The question is which strain along [100] under uniaxial stress gives TaNbAl2O8 (Cm) a mean nearest-neighbour distance of 1.841 Å, within 0.001 Å. Runs at several settings with PBEsol in GPAW 26.7.0 answer it. For reference, the available settings are 0, +1, +2 and +3 %, and no others.

The first run, at 0 %, gives 1.837 Å.

So far the result is too low, and stretching a crystal usually moves its atoms apart. The search therefore continues with +1 %, and the value becomes 1.841 Å.

With this, the target of 1.841 Å is reached within the tolerance, and no further runs are needed.